To locate the pressure that brings the lattice parameter a of Cu5Br4F (I4/mmm) to 8.153 Å (tolerance 0.020 Å), we carried out a series of PBEsol calculations with Quantum ESPRESSO 7.5. Calculations are available only at the following settings: 0, 3, 6 and 9 GPa.

The search started at 0 GPa with a result of 8.383 Å. It is known that pressure usually shortens the lattice parameters. As the value so far was too high, the search moved to 3 GPa, where the result was 8.259 Å.

A straight line through the last two runs reaches the target at about 5.6 GPa. The nearest available setting, 6 GPa, gives 8.150 Å. The result is within the tolerance, so no further runs were required.